### Finding a crystal with a chosen effective hole mass among crystals that contain selenium

The question is which of 14 crystals that contain selenium has an effective hole mass of 1.26 mₑ, within 0.01 mₑ. The effective hole mass is calculated for one candidate at a time with TASK in GPAW. The structures used here come from an earlier relaxation with PBEsol. Earlier calculations give the minimum direct gap of each candidate. The table lists these values.

```
candidate             minimum direct gap (eV)
MgCd2SeS2 (Imm2)                        3.236
CaSe (rock salt)                        4.310
MgZnSe2 (R3m)                           3.298
Zn2HgTe2Se (I-4m2)                      1.322
Na2Se (antifluorite)                    4.609
Mg2Cd2TeSe3 (P3m1)                      2.527
Zn4TeSe3 (P-43m)                        2.532
Zn2Cd2TeSe3 (P3m1)                      1.924
MgZn2Se3 (P3m1)                         3.177
Cd4TeSe2S (P3m1)                        1.392
Zn2TeSe (P3m1)                          1.878
ZnPbSe2 (R3m)                           2.514
ZnHgSe2 (P3m1)                          1.011
Pb2SeS (P3m1)                           2.184
```

This search draws on earlier results for crystals that contain selenium. In those, the effective hole mass was mostly larger when the minimum direct gap was larger. The next candidate is chosen accordingly.

The search starts with CaSe. The result is 0.48 mₑ. This is below the target. The next candidate should have a larger minimum direct gap. The choice is Na2Se (4.609 eV), which gives 1.26 mₑ. The crystal matches the target within the tolerance. No further candidates are needed.